Task: find the strain along [0001] under uniaxial stress that brings the transverse strain of Al3Sb2As (P3m1) to 0.36 % (tolerance 0.07 %). Method: PET-OMAD-S, program: UPET. The calculations are restricted to the settings -3, -1.5, +1.5 and +3 %.

At +1.5 %, the first run yields -0.33 %.

The value so far is too low. Since a crystal that is stretched in one direction usually shrinks across it, the next run uses -1.5 %. It gives 0.34 %. This meets the target 0.36 % within the tolerance. The search ends, having taken two runs.